The task is to find, among 9 crystals of space group R-3m, one with a minimum direct gap of 3.0 eV (within 0.1 eV). Candidates are calculated one by one using rev-vdW-DF2 in CP2K. Relaxation of the structures was done separately, with r2SCAN. The mean atomic mass of every candidate is already known and listed below.

```
candidate   mean atomic mass (u)
NaPF4                       21.7
NaScF4                      24.0
Y4Ti3SnO14                  38.3
Li5Cl2F3                    16.3
NaTaN2                      58.0
ScAgF4                      38.1
NaBiF4                      51.3
NaSbF4                      36.8
Ga4Cl7                      47.9
```

Earlier results for crystals of space group R-3m show that those with a higher mean atomic mass mostly have a smaller minimum direct gap. We use this to choose the next candidate.

For NaSbF4, the first candidate, the calculation gives 3.8 eV.

The result is too high. We move to Ga4Cl7, whose mean atomic mass is higher at 47.9 u, and get 3.0 eV.

This crystal meets the target, and we stop.